# Search for a target maximum gap near the Fermi level among boron-doped crystals

Among 11 boron-doped crystals, we seek one with a maximum gap near the Fermi level of 3.982 eV within 0.200 eV. The maximum gap near the Fermi level is calculated for one candidate at a time with r2SCAN+D3(BJ)-ATM in the unnamed plane-wave code. The following table gives the change in volume per atom of the candidates, taken from previous calculations.

```
candidate,crystal structure,defect,change in volume (%)
MgCu2SiS4,Pmn2_1,"B-doped, cell of 32 atoms",-2.28
InGaZnO4,R3m,"B-doped, cell of 28 atoms",-3.01
ZnS,zinc blende,"B-doped, cell of 54 atoms",-1.18
Al5Ga3AsP7,R3m,"B-doped, cell of 48 atoms",-1.96
Zn3Ga2Se6,R3,"B-doped, cell of 33 atoms",-2.18
MgSiO3,Cmcm,"B-doped, cell of 60 atoms",1.15
BeSnAsP,Cc,"B-doped, cell of 32 atoms",-1.37
GeC,P3m1,"B-doped, cell of 40 atoms",0.85
Cu2ZnSnS4,I-4,"B-doped, cell of 32 atoms",-4.87
Ba3SiO5,I4/mcm,"B-doped, cell of 72 atoms",-1.02
SiO2,P4_2/mnm,"B-doped, cell of 24 atoms",1.42
```

For boron-doped crystals, prior data suggest that the change in volume per atom and the maximum gap near the Fermi level rise together: a larger change in volume per atom mostly coincides with a larger maximum gap near the Fermi level. This relation is used to guide the search. Calculation of the maximum gap near the Fermi level of B-doped MgSiO3, the first candidate, gives 5.238 eV. With the result too high, B-doped Ba3SiO5 is selected for its smaller change in volume per atom (−1.02 %). Its calculated value is 4.062 eV. Its result meets the target of 3.982 eV, so this is the crystal that was looked for.